A target volume per atom of 14.18 Å³, with a tolerance of 0.01 Å³, is set for InCu6Sn (P4/mmm). The required biaxial strain in the (001) plane is located by calculations with PBE+D3(BJ) in CP2K. Calculations can be carried out at -1, -0.5, 0, +0.5 and +1 % and at no other settings.

At 0 %, a value of 14.05 Å³ is obtained in the first run.

Because stretching a crystal usually gives it more volume, and the value so far is too low, the search was moved to +0.5 %. A value of 14.12 Å³ was found.

A straight-line estimate through the last two points gives about +0.93 %. The nearest available setting is +1 %, and it yields 14.18 Å³.

This lies within the tolerance of the target, and the search is stopped here.

All runs described above are listed below in the order in which they were made.

```
strain (%)  volume per atom (Å³)
0                          14.05
0.5                        14.12
1                          14.18
```